The task is to find, among 11 crystals that contain gallium, one with a band gap of 5.3 eV ± 0.1 eV. The candidates are calculated one after another with WC in SIESTA.

Values of mean nearest-neighbour distance, known from earlier calculations, are as follows for each candidate.

| candidate | mean nearest-neighbour distance (Å) |
|---|---|
| Ga6SbAs5 (Cm) | 2.478 |
| GaIn3Te2S2 (F222) | 2.814 |
| Ga5InSb3As3 (P3m1) | 2.555 |
| Ga3As2P (Pmn2_1) | 2.414 |
| Ga2SbAs (P3m1) | 2.526 |
| GaInAg2Te4 (I-4) | 2.708 |
| GaH3NF3 (Aem2) | 1.474 |
| GaAl3N4 (P-43m) | 1.907 |
| ScGaBi2O6 (R3) | 2.082 |
| RbGaTe2 (P6_3/mmc) | 3.059 |
| AlGa5N6 (P3m1) | 1.940 |

For crystals that contain gallium, earlier results suggest that a larger mean nearest-neighbour distance usually comes with a smaller band gap, so the choice follows that trend.

The first candidate is GaAl3N4. Its band gap comes out as 3.3 eV.

The value is too low. Moving to a smaller mean nearest-neighbour distance, we calculate GaH3NF3, whose mean nearest-neighbour distance is 1.474 Å, and obtain 5.3 eV.

With a result this close to 5.3 eV, this crystal is the one looked for, and the search is complete.